**Finding the biaxial strain in the (001) plane that gives ZrO2 (P4_2/nmc) the volume per atom we want**

At which biaxial strain in the (001) plane does ZrO2 (P4_2/nmc) reach a volume per atom of 11.9 Å³, within 0.1 Å³? I worked this out with PET-MAD-S 1.6 calculations in UPET. The setup allows runs at -3, -1.5, 0, +1.5 and +3 %, but not at any other setting.

At 0 %, the first result was 11.3 Å³. With the current value too low, and given that stretching a crystal usually gives it more volume, the sensible next step was +3 %. It produced 11.9 Å³. With that, the target of 11.9 Å³ is met within the tolerance, and the search is done.